Target: minimum direct gap of 0.836 eV (tolerance 0.100 eV). Candidates: 11 crystals of three elements. Method: HSEsol, VASP 6.6.1, one candidate per run. All structures had been relaxed beforehand using PBE.

The following table lists the known mean atomic mass of each candidate.

\begin{tabular}{lr}
\hline
candidate & mean atomic mass (u) \\
\hline
Cd2SeS (P-4m2) & 84.0 \\
AlGa2Sb3 (Imm2) & 88.6 \\
ScAlN2 (Pna2\_1) & 25.0 \\
TaVO5 (Pm) & 44.6 \\
Sc3InN4 (Pm-3m) & 38.2 \\
Zn2SeS (P3m1) & 60.4 \\
InCuTe2 (P-4m2) & 108.4 \\
SnPbO3 (P4mm) & 74.8 \\
GaInN2 (P3m1) & 53.1 \\
HfSiO4 (P2) & 45.1 \\
LiMgN (half-Heusler) & 15.1 \\
\hline
\end{tabular}

Trend used for selection, valid for crystals of three elements: a higher mean atomic mass usually goes with a smaller minimum direct gap, according to earlier results.

First calculated: LiMgN, with a minimum direct gap of 3.423 eV. Too high. Next candidate with a higher mean atomic mass: Zn2SeS (60.4 u), result 2.339 eV. This is too high, so a crystal with a higher mean atomic mass is next: Cd2SeS, with 84.0 u. It gives 1.553 eV. Fitting a straight line to the last two points gives a mean atomic mass of about 105.5 u. InCuTe2, at 108.4 u, is the nearest match left. It yields 0.572 eV. This is too low, so a crystal with a lower mean atomic mass is next: AlGa2Sb3, with 88.6 u. It gives 0.882 eV. This is the crystal being searched for, and the search ends.